We have 12 films that contain cadmium and want the one whose ionisation energy is 5.62 eV, give or take 0.07 eV. Using PBE in Quantum ESPRESSO 7.5, we compute the ionisation energy candidate by candidate.

Earlier calculations give us the mean nearest-neighbour distance of every candidate, listed below.

| candidate | crystal structure | film | mean nearest-neighbour distance (Å) |
|---|---|---|---|
| Cd2As2O7(110) | C2/m | 16.7 Å | 1.824 |
| V2Cd2O7(110) | C2/m | 16.6 Å | 1.817 |
| CdTe(110) | zinc blende | 9.3 Å | 2.818 |
| ZnCd2Te3(11-20) | P3m1 | 6.8 Å | 2.733 |
| Cd4HgTe5(100) | Imm2 | 7.0 Å | 2.824 |
| ZnCdBrN(11-20) | R3m | 6.9 Å | 2.139 |
| Cd5Te4S(11-20) | R3m | 9.2 Å | 2.731 |
| Cd3Se2S(100) | Imm2 | 4.3 Å | 2.531 |
| Cd2SeS(11-20) | P3m1 | 6.4 Å | 2.546 |
| Mg2ZnCdO4(11-20) | P3m1 | 8.4 Å | 1.977 |
| Cd5Te2Se2S(11-20) | R3m | 6.7 Å | 2.640 |
| CdSe(110) | zinc blende | 11.0 Å | 2.643 |

Earlier results for films that contain cadmium show that those with a larger mean nearest-neighbour distance mostly have a lower ionisation energy. We use this to guide the choice.

We begin with Cd2SeS(11-20), which gives 5.94 eV.

Since the result is above the target, we pick Cd5Te4S(11-20), with a larger mean nearest-neighbour distance of 2.731 Å. Result: 5.42 eV.

Drawing a straight line through the two latest results, we expect the target near a mean nearest-neighbour distance of 2.660 Å. We take CdSe(110) (2.643 Å) and get 5.67 eV.

So this is the crystal we wanted, and the search ends here.